This section records a search for the biaxial strain in the (0001) plane at which the mean nearest-neighbour distance of InCuSi2O6 (R3) equals 1.832 Å to within 0.001 Å. All runs used HSE06 in VASP. Calculations are possible at -0.5, 0, +0.5 and +1 % only, and at no other setting.

The first run, at 0 %, gives 1.828 Å.

So far the value is too low. Since stretching a crystal usually moves its atoms apart, I moved to +1 %, which gives 1.837 Å.

A straight line through the last two runs reaches the target at about +0.44 %. The nearest setting available is +0.5 %, which gives 1.832 Å.

With this result the search is finished, after three runs in total.